Using PET-OMat-S in UPET, we work through 10 crystals that contain niobium, one at a time, in search of a shear modulus of 107 GPa within 2 GPa. The following table shows the formation energy of each candidate, taken from earlier calculations.

```
candidate,formation energy (eV/atom)
Nb8GaNi2Si (P422),-0.2670
TaNb7C2N2 (Pm),-0.6679
TaNb3Mo2 (P-3m1),-0.0538
ZrNb3Si4 (Pm),-0.6627
TiNb2CrN4 (P2/m),-1.0103
HfNb4N5 (C2/m),-1.1354
Nb4VN5 (C2/m),-0.9335
TaNbGaCo3 (P-6m2),-0.2753
NbCoSi (P-62m),-0.6237
Nb3V2N5 (I4/mmm),-0.9464
```

Among crystals that contain niobium, a higher formation energy mostly goes with a lower shear modulus, according to earlier results. The search uses this to pick the next candidate.

The first candidate is TaNb7C2N2, and its shear modulus comes out as 89 GPa. The value falls short of the target, so we move to Nb3V2N5, whose formation energy of -0.9464 eV/atom is lower. It gives 127 GPa. Since the result is too high, the next candidate has a higher formation energy. We choose Nb4VN5 (-0.9335 eV/atom) and obtain 106 GPa. With this value within the tolerance, the search has found its crystal after three runs.